## A target band gap among crystals that contain tin

This search runs through 11 crystals that contain tin, one calculation at a time, until one has a band gap of 2.2 eV, within 0.2 eV. All calculations use r2SCAN+D3(BJ) in the unnamed plane-wave code. Before these calculations, each structure was relaxed with another method, r2SCAN. Each candidate comes with a known mean atomic mass, as listed here.

\begin{tabular}{lrr}
\hline
candidate & structure & mean atomic mass (u) \\
\hline
AlCu3Ag3Sn & Pm & 82 \\
SiGeSnN4 & P2\_1/m & 39 \\
Cs4Sn4Br5Cl7 & Pm & 83 \\
CdSnO3 & R-3 & 56 \\
SiSn6C5 & Cm & 67 \\
Si2GeSnO8 & P1 & 31 \\
Ge3SnO8 & C2 & 39 \\
Ge11Sn3 & Cm & 83 \\
Mg2GeSnO6 & R3 & 34 \\
GeSnO4 & I4\_1md & 43 \\
Cs2Sn2Br5Cl & Pmc2\_1 & 94 \\
\hline
\end{tabular}

Previous results for crystals that contain tin point to a pattern. Those with a higher mean atomic mass tend to have a smaller band gap, and this pattern steers the search.

For CdSnO3, tried first, the band gap is 1.8 eV. Too low, so we move to a lower mean atomic mass. The choice is GeSnO4, whose mean atomic mass is 43 u, and its result is 1.9 eV. Since the value falls short, the search moves to SiGeSnN4, whose mean atomic mass of 39 u is lower. It gives 2.2 eV. This result is within the tolerance, and so this crystal is the answer to the search.